For ZrTiW3C5 (R3m), the volume per atom should reach 11.009 Å³, within 0.010 Å³. The biaxial strain in the (0001) plane needed is found with SevenNet-0 in SevenNet 0.13.0. Calculations are available only at -2.4, -1.2, 0, +1.2 and +2.4 %.

The first run, at 0 %, gives 10.964 Å³. +2.4 % comes next and gives 11.047 Å³. It was chosen because the value so far is too low and stretching a crystal usually gives it more volume. Through the last two results, a straight line meets the target at about +1.3 %, so the next run is at +1.2 %. It gives 11.012 Å³. This meets the target of 11.009 Å³ within the tolerance after three runs.

All runs described above are collected here in order.

```
strain (%)  volume per atom (Å³)
0                         10.964
2.4                       11.047
1.2                       11.012
```